The task is to find which of 14 crystals of space group P6/mmm has a mean nearest-neighbour distance of 1.91 Å, within 0.03 Å. The mean nearest-neighbour distance is calculated for one candidate at a time with SevenNet-0 in SevenNet 0.13.0.

The mean atomic mass of each candidate, known beforehand, is given in the table below.

```
candidate	mean atomic mass (u)
RhPb	155.06
BaHfAl6Ni4	59.37
FeB2	25.82
ZrTi2	62.32
LaPd5	111.83
NbB2	38.18
ScRe6Sn6	144.19
NbFe6Si6	45.88
CoSn	88.82
LaLuRh6B4	81.22
FeSn	87.28
ScFe6Sn6	84.02
GdCu5	79.16
Zn4NiCu	63.96
```

Among crystals of space group P6/mmm, a higher mean atomic mass has in earlier results mostly gone with a larger mean nearest-neighbour distance, and the selection is made accordingly. First, LaLuRh6B4 was calculated, giving 2.36 Å. Too high. Following the rule of thumb, FeB2 was chosen next for its lower mean atomic mass of 25.82 u, and it gave 1.91 Å. This identifies the crystal in question, and no further candidates were examined.